At which biaxial strain in the (001) plane does the density of Ti8CN3 (C222) come to 4.78 g/cm³, within 0.01 g/cm³? We determine this with GFN1-xTB in tblite. The available settings are 0, +1.2, +2.4 and +3.6 %, and no others.

The first run, at 0 %, gives 4.89 g/cm³.

So far the result is too high, and stretching a crystal usually lowers its density. The search therefore continues with +1.2 % and obtains 4.84 g/cm³.

A straight line through the two latest results crosses the target near +2.6 %. We therefore calculate at +2.4 %, the nearest setting, and get 4.78 g/cm³.

The value falls within the tolerance, and the search concludes here.